Which of 8 films with (100) faces has an ionisation energy of 4.65 eV, within 0.04 eV? The ionisation energy is determined for one candidate at a time with SIESTA using AM05. The structures had been optimised beforehand with r2SCAN, a different method from that of the present calculations. Previous calculations have established the band gap for each candidate, and the table that follows gathers these results.

```
candidate        crystal structure             film  band gap (eV)
In2CuAsSe2(100)              I-4m2            4.2 Å          0.626
GeSnO4(100)                  I-4m2            5.8 Å          1.175
YAl2N3(100)                 P2_1/m           11.1 Å          0.145
Si3Sn(100)                    C2/m  6.6 Å, H-capped          1.172
GaIn2Sb3(100)                 Imm2            6.8 Å          0.285
BaZn2P2(100)                I4/mmm            7.9 Å          0.326
Al4GaSb5(100)                 Imm2            8.7 Å          0.800
Sc3InN4(100)                I4/mmm            9.0 Å          1.201
```

Earlier results for films with (100) faces point to a common trend: where the band gap is larger, the ionisation energy is mostly higher as well. This relation guided the choice of candidates.

Beginning with GaIn2Sb3(100), one obtains an ionisation energy of 4.48 eV. Too low a result leads next to BaZn2P2(100), whose band gap of 0.326 eV is larger, and the calculation gives 3.62 eV. Contrary to the guiding rule, the result for BaZn2P2(100) lies further from the target, so factors other than the band gap also play a part. Since the target is undershot, the next candidate is Al4GaSb5(100), whose band gap is larger at 0.800 eV, and it returns 4.64 eV. With a result of 4.64 eV, Al4GaSb5(100) satisfies the target of 4.65 eV, and the search ends after three runs.